Effect of thickness of a film with (11-20) faces on the band gap of GaBN2 (P3m1)

Calculations with mTASK in VASP were run to find the thickness of a film with (11-20) faces that brings the band gap of GaBN2 (P3m1) to 3.28 eV, within 0.01 eV. The crystal structures were relaxed with HSE06 before these calculations. For this search, the permitted settings are 4.3, 5.7, 7.2 and 8.6 Å and no others.

The search begins at 8.6 Å, which gives 3.30 eV. A value that is too high, from a first run at an extreme setting, leaves settings on one side only. Next in line was 7.2 Å, which gave 3.28 eV. That is close enough to 3.28 eV, so the search stops after two runs.